**Matching a target electron affinity within a set of films that contain sulfur**

We want to find which of 16 films that contain sulfur has an electron affinity of 3.348 eV, within 0.090 eV. We calculate the electron affinity for one candidate at a time with r2SCAN in the unnamed plane-wave code.

The following table shows the band gap of the candidates, which earlier calculations provide.

| candidate | crystal structure | film | band gap (eV) |
|---|---|---|---|
| MgCd5SeS5(10-10) | P31m | 12.4 Å | 2.265 |
| Zn2Cd3Se2S3(11-20) | R3m | 6.1 Å | 2.211 |
| Pb7Se2S5(110) | C2/m | 8.2 Å | 1.406 |
| Cd3Hg2SeS4(100) | I-4m2 | 4.2 Å | 1.754 |
| MgCdHg3S5(100) | Imm2 | 4.1 Å | 1.846 |
| LaSO(110) | Cmce | 5.4 Å | 2.484 |
| HgGeS(11-20) | P3m1 | 5.3 Å | 1.335 |
| HgSO4(100) | Pmn2_1 | 13.1 Å | 1.946 |
| Mg2CdSeS2(100) | Cmc2_1 | 18.5 Å | 3.069 |
| Mg2ZnSe2S(100) | Cmc2_1 | 6.2 Å | 3.136 |
| In3BiS6(010) | P2_1/m | 5.8 Å | 0.913 |
| MgHgS2(010) | Cm | 10.3 Å | 2.044 |
| Na2In3AgS6(010) | C2/m | 17.0 Å | 1.635 |
| Cd3Hg2Se2S3(11-20) | R3m | 4.3 Å | 1.913 |
| Ba6Sr5Ca4S15(100) | – | 11 Å, Ca at the surface | 1.997 |
| BaLi2GeS4(100) | I-42m | 6.7 Å | 3.144 |

For films that contain sulfur, earlier results link a larger band gap to a smaller electron affinity in most cases, and this guides the choice.

The search opens with HgSO4(100), which gives 5.895 eV.

This is above the target, so we pick a crystal with a larger band gap next: BaLi2GeS4(100), with a band gap of 3.144 eV. It gives 3.248 eV.

A linear estimate from the last two results points to a band gap of about 3.099 eV. Mg2CdSeS2(100) comes closest among those left, with 3.069 eV, and gives 3.352 eV.

This matches 3.348 eV within the tolerance, so the search ends here after three runs.